### A search among crystals that contain sulfur for a chosen volume per atom

Using MACE-MPA-0+D3(BJ) in MACE, I calculated the volume per atom for one candidate at a time, to find which of 16 crystals that contain sulfur reaches 19.03 Å³ within 0.30 Å³. For all candidates the mean atomic mass was already available, as follows:

| candidate | structure | mean atomic mass (u) |
|---|---|---|
| NiPS3 | C2/m | 37.2 |
| AlGa2InS6 | Cm | 47.4 |
| SnS2 | P4_2/nmc | 60.9 |
| Cd8TeSe3S4 | Pm | 87.0 |
| VSnS4 | P3m1 | 49.6 |
| ZrHf4Ti3S16 | P-3m1 | 60.9 |
| Zn4SeS3 | Cm | 54.6 |
| CdHg4S5 | I-4m2 | 107.5 |
| NbCu3Te2S2 | Cmm2 | 75.4 |
| HfSnSe3S | P3m1 | 94.4 |
| HfSeS | Pm | 96.5 |
| GaCuS2 | R-3m | 49.3 |
| WMo3Se3S5 | Cm | 72.4 |
| Bi2Sb2TeSe2S3 | Pm | 104.3 |
| GaInS2 | C2/m | 62.2 |
| MgZnCd2S4 | Cm | 55.3 |

Earlier results for crystals that contain sulfur show that those with a higher mean atomic mass mostly have a larger volume per atom. I used this to guide the choice of candidates.

1. The first calculation, for ZrHf4Ti3S16, gave 20.77 Å³.
2. This value is too high. A lower mean atomic mass was called for, so I chose GaCuS2, at 49.3 u, which gave 18.83 Å³.

This is the crystal sought. The search took two runs in total.